## Target maximum zone-centre phonon frequency without LO shift within a group of crystals that contain hafnium

This entry searches 10 crystals that contain hafnium for one with a maximum zone-centre phonon frequency without LO shift of 640 cm⁻¹, within 10 cm⁻¹. Candidates are calculated one by one with r2SCAN in GPAW.

The table below gives the bulk modulus of every candidate. These values come from earlier calculations.

\begin{tabular}{lrr}
\hline
candidate & structure & bulk modulus (GPa) \\
\hline
HfTaC2 & P4/mmm & 293.18 \\
HfZn & CsCl type & 125.77 \\
HfNiSi & half-Heusler & 167.16 \\
HfRu & CsCl type & 209.09 \\
ZrHf & WC type & 103.46 \\
HfC & rock salt & 251.33 \\
HfZn2 & cubic Laves & 121.34 \\
HfNiGe & half-Heusler & 159.15 \\
HfTaGe2 & P4/mmm & 142.48 \\
HfPtSi & half-Heusler & 172.41 \\
\hline
\end{tabular}

Earlier results for crystals that contain hafnium show that a higher bulk modulus mostly goes with a higher maximum zone-centre phonon frequency without LO shift. This guides the choice.

1. The search starts with HfC. The result is 423 cm⁻¹.
2. The result is below the target. HfTaC2 has a higher bulk modulus (293.18 GPa) and is tried next. It gives 635 cm⁻¹.

That matches 640 cm⁻¹. Search done after two runs.